The aim is to find, by calculation with PET-OMat-S+D3(BJ) in UPET 0.3.1, the strain along [0001] under uniaxial stress for which the lattice thermal conductivity at 300 K of GaInBP3 (P3m1) equals 9.0 W/(m K) within 0.1 W/(m K). Calculations are available at -3, -2, -1 and 0 % and at no other settings.

A first calculation is made at −3 % and returns 6.4 W/(m K). The first run was placed at one end of the range of settings, and its result came out too low. Only settings on one side are left to try, so the search moves to −1 %, which gives 8.1 W/(m K). According to a straight line through the two most recent results, the target lies at about +0.1 %. Since the nearest setting available is 0 %, the next run is made there and gives 9.0 W/(m K). Here the result agrees with the target of 9.0 W/(m K) to within the tolerance, and the search closes after three runs.